Our target is a density of 5.868 g/cm³ for CsLaMoO5 (P4/nmm), with a tolerance of 0.050 g/cm³. The quantity to vary is the pressure. Calculations are done with PET-MAD-S 1.6 in UPET. The calculations are limited to the settings 0, 3, 6 and 9 GPa.

Start with a run at 0 GPa. This gives 4.905 g/cm³. The value so far is too low. We know that pressure raises the density. This tells us which side to search. The next setting is 6 GPa, and it gives 5.612 g/cm³.

A straight line through the last two runs reaches the target at about 8.2 GPa. The nearest available setting is 9 GPa. It gives 5.868 g/cm³. The result agrees with the target 5.868 g/cm³ within the tolerance. We stop after three runs.